## Adjustment of biaxial strain in its plane to reach the required band gap of ZrHfSe4 (single layer)

For ZrHfSe4 (single layer), the biaxial strain in its plane was sought at which the band gap equalled 0.548 eV to within 0.020 eV. All runs used PBEsol in FLEUR. No runs could be made outside the settings 0, +1, +2 and +3 %.

The search started at 0 %, which gave 0.318 eV. The initial setting was at one end of the range, and the result was too low. All remaining candidates lay on one side of it. The next run used +2 % and gave 0.562 eV.

This was within the tolerance, and the search ended after two runs. For reference, interpolating between the runs gave about +1.89 % for exactly 0.548 eV.